To find which of 10 crystals that contain ruthenium reaches a formation energy of -0.506 eV/atom within 0.040 eV/atom, candidates are calculated in turn with SevenNet-0 in SevenNet.

The table below gives the volume per atom of each candidate, taken from earlier calculations.

```
candidate      structure  volume per atom (Å³)
RuO2              rutile                  10.8
RhRu                R-3m                  14.0
IrRu             WC type                  14.3
IrRu3               Imm2                  14.1
LiRuN             P6_3mc                  12.7
TiRuCN               R3m                  10.4
Ca2LuRuO6           C2/m                  12.9
Nb3Ru2C2N3          Amm2                  10.7
Mn6PdRuN2         P4/mmm                  11.3
Al8Ni2Cu4IrRu       Immm                  13.1
```

Previous work on crystals that contain ruthenium indicates that a larger volume per atom usually accompanies a higher formation energy. This relation helps decide which candidate to try next. For IrRu3, the first candidate, the result is -0.034 eV/atom. The value is above the target. The next candidate therefore has a smaller volume per atom: Al8Ni2Cu4IrRu, at 13.1 Å³, gives -0.543 eV/atom. That value is close enough to the target of -0.506 eV/atom, so this crystal is the one sought.